Which of 15 crystals that contain indium has an elastic constant C11 of 201.08 GPa, within 10.00 GPa? To answer this, I calculated the elastic constant C11 of one candidate after another with PET-OMAD-S in UPET 0.3.1.

The table below gives the volume per atom of every candidate, taken from earlier calculations.

```
candidate   structure  volume per atom (Å³)
LuInCu2       Heusler                  16.9
Sc3GaIn3N7        R3m                  11.5
Y2InPdPb4      P4/mmm                  24.7
ScAlInN3         P3m1                  10.7
V2In           I4/mmm                  15.6
GaIn2SbP2        P3m1                  26.4
CsInS2          I-42d                  31.3
ScGaInN3         P3m1                  11.0
ZnInBiTe          R3m                  33.0
InTlS2         I4/mcm                  24.8
ZnInSbTe          R3m                  31.5
YSc2InN4        I-4m2                  12.3
Ga3InTl2P6      P-4m2                  23.2
AlIn4Sb4As       R-3m                  25.5
ScInCu2       Heusler                  15.7
```

Among crystals that contain indium, a larger volume per atom has mostly gone with a lower elastic constant C11 in earlier results, and I chose candidates accordingly.

1. The first candidate is Ga3InTl2P6, whose elastic constant C11 comes out as 115.55 GPa.
2. Since the result falls short of the target, the next candidate has a smaller volume per atom. I took LuInCu2 (16.9 Å³) and obtained 126.87 GPa.
3. The value is below the target. Moving to a smaller volume per atom, I calculated YSc2InN4, whose volume per atom is 12.3 Å³, and found 325.72 GPa.
4. From a linear estimate based on the last two results, the target corresponds to a volume per atom near 15.2 Å³. The closest remaining candidate is V2In, with 15.6 Å³. Its result is 204.30 GPa.

That is within the tolerance of the target, and I stopped the search at this crystal.